The aim is to find, among 11 crystals that contain gold, a crystal whose density is 13.06 g/cm³, to within 0.30 g/cm³. Candidates are calculated one after the other using PBEsol in SIESTA. The table below gives the known mean atomic mass for each candidate.

```
candidate          mean atomic mass (u)
In4Au3Sn2 (P-3m1)                   143
AgAu2Sn (P4/mmm)                    155
Li4Au2SnPb (R3m)                     93
ScAlCdAu (F-43m)                     95
Ag2AuSn (P3m1)                      133
AuPd3Pt (Pmmn)                      142
Al7GaAu4 (R3m)                       87
Cu3Au3Sn2 (Pm)                      127
InAu2 (I4/mmm)                      170
ScGa2Au (Heusler)                    95
GaAuHg2Te4 (I-4)                    147
```

In earlier results for crystals that contain gold, the ones with a higher mean atomic mass mostly had a higher density as well. This serves as a guide for the search. First up is GaAuHg2Te4, with a result of 7.69 g/cm³. That is too low, so the next candidate has a higher mean atomic mass: InAu2, with 170 u. It gives 14.96 g/cm³. A straight line through the last two results puts the target at a mean atomic mass of about 164 u. Of the candidates left, AgAu2Sn comes nearest, at 155 u, and gives 13.67 g/cm³. After three runs, the search ends without a match. The results so far and the rule that guided the search point to a mean atomic mass between 147 u and 155 u, but none of the untried candidates falls in that range. The closest result was that of AgAu2Sn, at 13.67 g/cm³.